Using VASP with PBEsol, we vary the biaxial strain in the (001) plane for Al4CuRu (P4/mmm) until its mean nearest-neighbour distance comes to 2.5191 Å, within 0.0010 Å. Runs are possible only at 0, +0.75, +1.5 and +2.25 %, so the answer is limited to these settings.

Starting from 0 %, the calculation returns 2.5074 Å. Setting +1.5 % is tried next and gives 2.5195 Å. The choice follows from the last result being too low, since stretching a crystal usually moves its atoms apart. With this, the target is met and the search is complete.